Search over strain along [110] under uniaxial stress for a target band gap in ZnGeP2 (I-42d)

The task is to find the strain along [110] under uniaxial stress at which the band gap of ZnGeP2 (I-42d) reaches 1.430 eV, within 0.004 eV, using r2SCAN calculations in VASP. Only the settings 0, +1, +2 and +3 % were available for the runs.

A first run is made at 0 % and gives 1.441 eV. Starting at the edge of the range produced a result that was too high. The search therefore continues on the one remaining side with +2 %, for which the calculation gives 1.417 eV. Drawing a straight line through the last two results puts the target at about +0.9 %. Of the available settings, +1 % is nearest, and it gives 1.431 eV. That result lies close enough to 1.430 eV, so no further run is needed.